## Tuning the volume per atom of Ti5C2N3 (R-3m) by biaxial strain in the (0001) plane

We want the biaxial strain in the (0001) plane at which Ti5C2N3 (R-3m) has a volume per atom of 9.30 Å³, to within 0.02 Å³. To find it we run LDA in CP2K at several settings. The setup allows runs at -3, -2, -1 and 0 % and at nothing in between.

Starting point: -3 %, which gives 8.91 Å³. The current result is too low. It helps to recall that stretching a crystal usually gives it more volume. Following that, we moved to -1 %, with a result of 9.17 Å³.

A straight line through the last two runs reaches the target at about 0.0 %. The nearest setting we can use is 0 %, and it gives 9.30 Å³. That is within the tolerance, so the search ends here.

Below is the full list of runs, in the same order as they were made.

| strain (%) | volume per atom (Å³) |
|---|---|
| -3 | 8.91 |
| -1 | 9.17 |
| 0 | 9.30 |